## Screening films that contain manganese for maximum atomic spin moment

The task is to find a crystal with a maximum atomic spin moment of 3.653 μB, within 0.070 μB, among 12 films that contain manganese. The maximum atomic spin moment of each candidate is computed separately with PBEsol in VASP.

Values of mean nearest-neighbour distance for the candidates, known from earlier calculations, are given in the table.

```
candidate,crystal structure,film,mean nearest-neighbour distance (Å)
MnCoS2(10-10),P-3m1,5.7 Å,2.2231
MnAu4(110),I4/m,9.1 Å,2.7412
MnRh(110),CsCl type,4.2 Å,2.5446
MnFe2(001),Fmmm,17.9 Å,2.3859
MnTe(11-20),NiAs type,6.2 Å,2.6644
CaMn2P2(11-20),P-3m1,7.5 Å,2.3464
MnGaFeBi(100),Pmn2_1,8.2 Å,2.5039
MnFeNi2(110),Pmmm,4.0 Å,2.3605
Nb2MnCrP2(100),Pmn2_1,5.3 Å,2.3865
MnFeNi(110),I4mm,6.9 Å,2.3761
MnS(001),rock salt,7.4 Å,2.4732
MnCo2Si(110),Heusler,3.9 Å,2.3427
```

Earlier results for films that contain manganese show that those with a larger mean nearest-neighbour distance mostly have a larger maximum atomic spin moment. This guides the choice of the next candidate.

1. A first calculation, for MnGaFeBi(100), yields a maximum atomic spin moment of 3.325 μB.
2. The result is below target, so a larger mean nearest-neighbour distance is called for. MnRh(110) has 2.5446 Å and comes out at 3.619 μB.

This is the required crystal. The search took two runs.